Calculations with PBEsol in Quantum ESPRESSO were run to find the pressure that brought the shear modulus of C (diamond) to 540 GPa within 2 GPa. Only the settings 0, 4, 8 and 12 GPa were available for runs.

The first run, at 8 GPa, gave 545 GPa. The first value was above the target. A probe at 12 GPa was made next and yielded 553 GPa. A linear estimate from the last two results put the target at about 5.5 GPa. The run was made at 4 GPa, the closest setting, and gave 537 GPa. The search was closed with no setting inside the tolerance. Results for 4 GPa and 8 GPa, which were neighbours in the available set, lay on either side of 540 GPa. 4 GPa gave the closer value, 537 GPa. A straight-line fit between them reached the target at approximately 5.5 GPa.